## In3Sn (Cmmm): adjusting share of In replaced by Mg to reach a given maximum zone-centre vibration frequency

For In3Sn (Cmmm) I look for the share of In replaced by Mg that brings the maximum zone-centre vibration frequency to 202.25 cm⁻¹ within 7.00 cm⁻¹. The runs are PBE calculations done in the unnamed code. For this question I am restricted to runs at 0, 33.3, 66.7 and 100 %.

At 0 % the result is 105.60 cm⁻¹. The first run used a setting at one end of the available range, and its result was too low. Only the settings on one side of it are left, so I run 66.7 % next. It gives 199.22 cm⁻¹. The result falls inside the tolerance, and I stop the search at this point.